# Tuning the volume per atom of TaC (rock salt) by means of the share of Ta replaced by Hf

For TaC (rock salt), we look for the share of Ta replaced by Hf giving a volume per atom of 12.065 Å³, accepting results within 0.070 Å³. The calculations use PET-OMat-S in UPET. The workflow supports runs at the following settings only: 0, 33.3, 66.7 and 100 %.

The first run, at 100 %, gives 12.523 Å³. The first run used a setting at the end of the available range, and its result was too high. Only settings on one side therefore remain, and the next to try is 33.3 %, which gives 11.597 Å³.

The last two runs, joined by a straight line, point to about 67 %. Running at the nearest available setting, 66.7 %, gives 12.032 Å³. The result is close enough to 12.065 Å³, and the search stops here after three runs.